## Searching crystals that contain tin for a given band gap

The goal is to find, among 11 crystals that contain tin, a crystal whose band gap is 3.36 eV to within 0.20 eV. The band gap was computed with r2SCAN in GPAW, candidate by candidate. Structural relaxation was done separately, with PBE, before any of these values were calculated. These are the candidates, along with their mean atomic mass, which is already known:

| candidate | structure | mean atomic mass (u) |
|---|---|---|
| Au6SnSb | Pmm2 | 177.79 |
| SnSiO4 | P2 | 35.13 |
| SnSiO4 | F-43m | 35.13 |
| Sn2SeS | Pmm2 | 87.11 |
| SiGe2SnO8 | Cmm2 | 35.00 |
| CaSnB2O6 | R-3 | 27.64 |
| TiSnS4 | Imma | 49.14 |
| SiGe4Sn3 | P-43m | 84.34 |
| CdSnSeS | Pmm2 | 85.54 |
| CaSc2SnO6 | R3 | 34.47 |
| Cu2ZnSnSe4 | I-4 | 78.38 |

Looking at earlier results for crystals that contain tin, those with a higher mean atomic mass tend to have a smaller band gap. I used that to pick candidates.

I started with Cu2ZnSnSe4, which gives 0.00 eV. The value falls short, so the search moves to a lower mean atomic mass. CaSnB2O6, with 27.64 u, comes out at 4.35 eV. That's above the target. Next is TiSnS4, whose mean atomic mass is higher at 49.14 u, and it gives 0.16 eV. A straight-line fit to the last two points suggests a mean atomic mass of about 32.72 u. That makes CaSc2SnO6 (34.47 u) the best remaining pick, and it comes out at 4.03 eV. Since the result is above the target, I picked a crystal with a higher mean atomic mass, SnSiO4 (P2) with 35.13 u, and got 3.28 eV. This crystal fits 3.36 eV, which means the search is over after five runs.